Calculations at the PBE level in CP2K 2026.2 were used to locate the pressure at which TaNbN2 (Pmm2) attains a mean nearest-neighbour distance of 2.2066 Å, to within 0.0006 Å. Runs can be carried out only at 0, 1.5, 3 and 6 GPa, with no intermediate settings.

We began at 0 GPa, which yields 2.2185 Å. So far the value is too high. It is known that pressure usually brings the atoms closer together, and the search therefore continues with 1.5 GPa, for which we obtain 2.2153 Å. The linear estimate based on the last two runs is about 5.6 GPa, and the closest setting that can be used, 6 GPa, gives 2.2062 Å. This value is within the tolerance, so the search ends after three runs.